Using PET-OMAD-S in UPET 0.3.1, candidates from 13 crystals of space group Cmmm are calculated in turn to find a density of 8.44 g/cm³, within 0.30 g/cm³. Candidates with their known mean atomic mass:

| candidate | mean atomic mass (u) |
|---|---|
| ScTaO4 | 48.32 |
| NbVS4 | 45.35 |
| Al3Cu2Ir | 66.71 |
| Ba3SrSi8 | 60.36 |
| Hf3NbN4 | 85.55 |
| ZrHfTi2O8 | 41.12 |
| Ti4CN3 | 30.69 |
| AgMo | 101.91 |
| Li3BiSe4 | 68.21 |
| MgSn2PbTe4 | 122.42 |
| ZrHfTi2N4 | 52.68 |
| TaW3Si8 | 79.76 |
| Cs2Ca2BrCl5 | 60.31 |

For crystals of space group Cmmm, earlier calculations found a higher density mostly where the mean atomic mass is higher. The next candidate is picked on that basis.

1. AgMo is calculated first and gives 10.76 g/cm³.
2. Since the value is too high, TaW3Si8 is tried next for its lower mean atomic mass of 79.76 u. It gives 9.73 g/cm³.
3. The last two results give a linear estimate of about 52.02 u for the mean atomic mass. Among the remaining crystals ZrHfTi2N4 is closest, at 52.68 u. It gives 8.29 g/cm³.

Close enough to 8.44 g/cm³, so this crystal is the one looked for.